Goal: a minimum direct gap of 2.23 eV, within 0.10 eV, among 11 crystals that contain gallium. Candidates are calculated singly with WC in GPAW. All calculations start from structures that had been relaxed with PBEsol.

The following table gives the known mean atomic mass for every candidate.

```
candidate,mean atomic mass (u)
Al2GaIn2As5 (Imm2),72.79
Al2GaP3 (P3m1),36.10
Al2GaN3 (P3m1),27.62
AlGaTe3 (Cm),95.90
YGaIn2N4 (P3m1),55.54
GaB3SbN3 (R3m),33.24
ScGaN2 (P3m1),35.67
AlGaO3 (R3m),28.94
ScGaCu2O4 (P-3m1),38.22
Al2GaSb3 (P3m1),81.49
Al2GaAs3 (P3m1),58.08
```

For crystals that contain gallium, earlier results link mean atomic mass and minimum direct gap: where the mean atomic mass is higher, the minimum direct gap is mostly smaller. This trend guides the choice. For the first candidate, GaB3SbN3, the result is 2.94 eV. The result is too high. With a higher mean atomic mass of 55.54 u, YGaIn2N4 is next and gives 0.42 eV. A straight line through the last two points reaches the target at a mean atomic mass near 39.52 u. Closest among the rest is ScGaCu2O4, with 38.22 u, giving 1.53 eV. The result is too low. With a lower mean atomic mass of 35.67 u, ScGaN2 is next and gives 2.28 eV. Its value matches the target of 2.23 eV within the tolerance, so this is the crystal we were looking for.